## Finding a target volume per atom among crystals of three elements

We calculate the volume per atom of 9 crystals of three elements one after another, with optB88-vdW in SIESTA, until one lands within 0.500 Å³ of 10.526 Å³.

For every candidate, the mean atomic mass is known in advance:

| candidate | structure | mean atomic mass (u) |
|---|---|---|
| TaNb4C5 | C2/m | 61.3 |
| VMoSe4 | P-6m2 | 77.1 |
| InAgO | Pma2 | 79.6 |
| ScGaN2 | R-3m | 35.7 |
| AgH2N | P4_2/ncm | 31.0 |
| Mg3ZnO4 | Pm-3m | 25.3 |
| ZnAgPt2 | Pmmm | 140.9 |
| Hf3TiN4 | R-3m | 79.9 |
| Y4Bi3Sb | Pm-3m | 138.0 |

Earlier results on crystals of three elements guide the selection. Where the mean atomic mass is higher, the volume per atom is mostly larger as well.

The search begins with VMoSe4, whose volume per atom is 21.200 Å³. The result exceeds the target. We move to a lower mean atomic mass and pick AgH2N (31.0 u), which gives 9.372 Å³. By a straight line through the last two results, the target lies near a mean atomic mass of 35.5 u. Closest among those left is ScGaN2 with 35.7 u, and it gives 10.699 Å³. This crystal meets the target of 10.526 Å³. The search ends after three runs.